Determination of the biaxial strain in the (001) plane required for a given band gap of Al3BN4 (P-43m)

The target is a band gap of 3.853 eV for Al3BN4 (P-43m), with a tolerance of 0.020 eV. The biaxial strain in the (001) plane is varied between runs, each calculated with r2SCAN in GPAW. At settings other than 0, +1.2, +2.4 and +3.6 %, no runs could be done.

A first run is made at +2.4 %. It gives 3.707 eV. Being too low, the result calls for a change of setting whose direction is not yet known. The run at 0 % gives 4.013 eV. A linear estimate from the last two results places the target near +1.3 %. The run is made at +1.2 %, the closest available setting, and yields 3.850 eV. This lies within the tolerance, and the search ends after three runs.